Search for the biaxial strain in the (111) plane that brings the mean nearest-neighbour distance of Hf3TiN4 (Pm-3m) to 2.238 Å, within 0.001 Å. The values are calculated with r2SCAN in VASP 6.6.1. Runs can be made only at -1, 0, +1 and +2 %. Settings in between cannot be run.

First run: −1 %, giving 2.221 Å. Because stretching a crystal usually moves its atoms apart and the current value is too low, the next setting to try is 0 %. This yields 2.230 Å. From the last two runs, a straight line puts the target at about +0.9 %. At +1 % the value is 2.238 Å. The result is close enough to the target 2.238 Å. No further run is needed.